The search ran over 8 crystals of two elements, looking for a Debye temperature of 394 K within 5 K. Candidates were calculated one after another with Tersoff in LAMMPS.

The table below gave the volume per atom for every candidate, taken from earlier calculations.

```
candidate           volume per atom (Å³)
Si3Ge (P-4m2)                     20.641
ZnO (zinc blende)                 11.792
SiGe (zinc blende)                21.273
Si7C (P-43m)                      16.963
Si9Ge (Imm2)                      20.276
Si7Ge (P-43m)                     20.335
SiGe (P-3m1)                      21.280
SiGe7 (P-43m)                     22.278
```

We relied on a trend from earlier results for crystals of two elements: a larger volume per atom mostly came with a lower Debye temperature.

We picked Si3Ge to start with, and it came out at 500 K. With the result above the target, we chose SiGe7, which had a larger volume per atom at 22.278 Å³, and got 397 K. That result met the target, and we were done after two runs.